Finding the biaxial strain in the (10-10) plane at which MgO (wurtzite) reaches a target in-plane stress

We look for the biaxial strain in the (10-10) plane that brings the in-plane stress of MgO (wurtzite) to 3.41 GPa (tolerance 0.30 GPa), using PBE in VASP. Runs are possible only at -2, -1, +1 and +2 %.

The first try uses +1 % and yields 1.62 GPa.

The value so far is too low. Since more stretching needs more tensile stress, the next run uses +2 %. It gives 3.26 GPa.

This meets the target of 3.41 GPa within the tolerance, and the search stops.